The task is to find the pressure that brings the width of the top valence band of GaP (zinc blende) to 3.52 eV, within 0.02 eV. Each run is a calculation with LDA in the unnamed plane-wave code. The calculations are limited to the settings -2, -1, 0, 0.9, 2.1, 4.5, 9, 15, 22.5 and 30 GPa.

A first calculation at 0 GPa yields 3.63 eV. This is too high. One run alone does not tell us which way to go, so we try −2 GPa. It gives 3.52 eV. The tolerance is met. The search took two runs.